### Strain along [100] under uniaxial stress needed for a target volume per atom of Ti2CN (Pmmn)

This search varies the strain along [100] under uniaxial stress for Ti2CN (Pmmn). The target volume per atom is 9.687 Å³, within 0.007 Å³. Each run is a calculation with PBEsol in VASP 6.6.1. Only the settings -0.8, 0, +0.8 and +1.6 % can be computed.

Start at +0.8 %. The run gives 9.643 Å³. The value so far is too low. Since stretching a crystal usually gives it more volume, the next setting is +1.6 %. It gives 9.688 Å³.

The result is close enough to the target. No further run is needed. Interpolating between runs, the setting for exactly 9.687 Å³ is about +1.582 %.